For MgZnO2 (P3m1), the strain along [0001] under uniaxial stress is sought at which the minimum direct gap comes to 3.461 eV, with a tolerance of 0.006 eV. Each run uses HSE06@PBE as implemented in GPAW 26.7.0. The crystal structures had been relaxed beforehand with PBE. The available runs are restricted to the settings 0, +1.2, +2.4 and +3.6 %.

A first calculation at +3.6 % gives 3.342 eV.

Because the initial run was made at the extreme setting and its value was too low, the search could continue in one direction only. At +1.2 % the value is 3.429 eV.

Drawing a straight line through the two most recent results gives about +0.3 % for the target. The run at 0 %, the nearest available setting, gives 3.463 eV.

This meets the target within the tolerance, and the search is concluded.